Selection of a crystal from films with (010) faces by its ionisation energy

For 12 films with (010) faces, the aim is to find one with an ionisation energy of 4.7 eV (tolerance 0.1 eV). The ionisation energy was obtained one candidate at a time, using PBEsol in VASP. Values of band gap known from earlier calculations are listed below for each candidate:

```
candidate,crystal structure,film,band gap (eV)
BaSrI2F2(010),P2_1/m,9.1 Å,4.2
MgCd2S3(010),Imm2,18.4 Å,1.9
AlBN2(010),Pmc2_1,10.0 Å,2.1
Cd3Se2S(010),Cmc2_1,7.4 Å,1.4
ZrSiN2F2(010),–,"7 Å, F at the surface",2.7
Ca3MnO4(010),C2/m,8.3 Å,0.2
Ga3Sb2As(010),Imm2,19.0 Å,0.3
Pb3TeSe2(010),P2_1/m,8.8 Å,0.9
Ga2Se3(010),Cc,5.8 Å,1.4
Cd3HgTe4(010),Cm,6.9 Å,1.6
GaBSO2(010),Ima2,18.0 Å,1.2
SiO2(010),Cc,13.1 Å,1.6
```

Among films with (010) faces, band gap and ionisation energy mostly rise together according to earlier results. This trend was used to pick the next candidate.

1. Ga3Sb2As(010) was calculated first and gives 4.5 eV.
2. Too low a value is obtained, so the search moves to a larger band gap. Pb3TeSe2(010), at 0.9 eV, gives 4.8 eV.

The search therefore stops here, since this is the crystal that was sought.